Looking for the pressure that gives SiGeSnS6 (Cc) a lattice parameter b of 12.4225 Å (within 0.0400 Å). Using PET-OMat-S in UPET 0.3.1. We can compute at 0, 1, 2 and 3 GPa and at no other settings.

First calculation at 0 GPa gives 13.1347 Å.

The result is too high. From physics, pressure usually shortens the lattice parameters. So the search goes to 2 GPa. It gives 12.6705 Å.

A line through the last two points hits the target near 3.1 GPa. Closest option is 3 GPa. Got 12.4024 Å.

Close enough to 12.4225 Å. Search done after three runs.